We want to find the share of Er replaced by Y at which ErNiSb (half-Heusler) has a mean nearest-neighbour distance of 2.7521 Å, give or take 0.0010 Å. To get there we run PET-OMat-S calculations in UPET 0.3.1. The list of possible settings is short: 0, 50, 75 and 100 %. Nothing outside that list can be run.

First we try 75 %. The result is 2.7415 Å.

The value is below the target, and one point doesn't show us the direction. A second run at 0 % gives 2.7316 Å.

That step went the wrong way, so we go to the other side, to 100 %. It gives 2.7515 Å.

That is within the tolerance of the target, so the search ends here.